# Screening crystals of space group R3m for a given mean nearest-neighbour distance

Among 15 crystals of space group R3m, we look for one whose mean nearest-neighbour distance is 2.622 Å, to within 0.020 Å. Each candidate is calculated separately with PBE+D3(BJ), using SIESTA.

Each candidate comes with a known mean atomic mass, listed here.

\begin{tabular}{lr}
\hline
candidate & mean atomic mass (u) \\
\hline
In2AsP & 84 \\
In2IN & 93 \\
MgSnN2 & 43 \\
GaAlN2 & 31 \\
Al2AsP & 40 \\
Mg2PCl & 29 \\
RbLuAsI & 116 \\
Ga4BAs5 & 66 \\
Mg2SbCl & 51 \\
AlInSbAs & 85 \\
GaInAs2 & 84 \\
Ga4InAs5 & 77 \\
Al2In3Sb2As3 & 87 \\
Ga2AsP & 61 \\
GaIn3As2P2 & 78 \\
\hline
\end{tabular}

To choose among the candidates, we use a trend seen in earlier results for crystals of space group R3m: those with a higher mean atomic mass mostly show a larger mean nearest-neighbour distance.

The first candidate is GaAlN2, and its mean nearest-neighbour distance comes out as 1.909 Å. The result is below the target. We therefore choose a candidate with a higher mean atomic mass, namely In2IN at 93 u, and obtain 2.662 Å. The last two results give a linear estimate. The target should lie at a mean atomic mass of about 90 u. Among those left, Al2In3Sb2As3 is closest at 87 u. It yields 2.617 Å. With this, the target of 2.622 Å is met, and the search among the crystals ends.